For HfSn3O6 (P4/mmm), the question was at which pressure its volume per atom would equal 13.556 Å³, within 0.030 Å³. It was answered with optB88-vdW calculations run in CP2K 2026.2. Runs were possible only at 0, 2, 4 and 6 GPa.

The starting point was 0 GPa, where the value came out as 14.078 Å³. At this point the result was too high. It is known that pressure lowers the volume per atom, so the search moved to 2 GPa. This gave 13.900 Å³. From the last two runs, a linear estimate placed the target near 5.9 GPa. The closest setting that could be used was 6 GPa, where the value was 13.575 Å³. The result matched the target of 13.556 Å³ within the tolerance, and no further runs were made.